Which of 14 crystals of two elements has a density of 6.535 g/cm³, within 0.300 g/cm³? The density is calculated for one candidate at a time with PBE+D3(BJ) in CP2K. The mean atomic mass of each candidate is already known and is listed below.

| candidate | mean atomic mass (u) |
|---|---|
| InSn (P4/mmm) | 116.76 |
| GaAs (rock salt) | 72.32 |
| AlN (P6_3/mmc) | 20.49 |
| SiC (P3m1) | 20.05 |
| CuBr (P4/nmm) | 71.72 |
| GeSe2 (P3_221) | 76.86 |
| Li3Sb (Fm-3m) | 35.65 |
| InAs (zinc blende) | 94.87 |
| TlAg (CsCl type) | 156.12 |
| InAu (R-3m) | 155.89 |
| SnS2 (I-42d) | 60.94 |
| BAs (zinc blende) | 42.87 |
| In3Ag2 (P-3m1) | 112.04 |
| Li3Bi (Fm-3m) | 57.45 |

Within crystals of two elements, earlier work shows that a higher density is mostly found together with a higher mean atomic mass, and candidates are chosen accordingly.

For AlN, the first candidate, the density comes out at 3.508 g/cm³. With the result below the target, GaAs follows, having a mean atomic mass of 72.32 u, which is higher. Its result is 6.359 g/cm³. This crystal meets the target within the tolerance and is the one sought, found after two runs.